The question is which pressure gives ZrN (rock salt) a phonon-limited resistivity at 300 K of 13.7 μΩ cm, within 0.2 μΩ cm. Runs at several settings with r2SCAN in the unnamed plane-wave code answer it. For reference, the available settings are 0, 4, 8 and 16 GPa, and no others.

We begin at 0 GPa, which gives 14.6 μΩ cm. A value above the target at the outermost setting leaves settings on one side only. The next, 4 GPa, yields 13.6 μΩ cm. This lies within the tolerance, so the search ends after two runs.